Calculations with LDA in VASP are used to find the biaxial strain in the (10-10) plane for which ZnCdSn2O6 (R3) attains a mean nearest-neighbour distance of 2.0460 Å, to within 0.0008 Å. The settings considered here are restricted to -1.5, -0.75, 0, +0.75 and +1.5 %.

An initial run is made at -0.75 % and results in 2.0396 Å. It is known that stretching a crystal usually moves its atoms apart. With the current value too low, the calculation was therefore repeated at 0 %, which yielded 2.0460 Å. With this value, the target of 2.0460 Å is met within the tolerance, so the search was ended after two runs.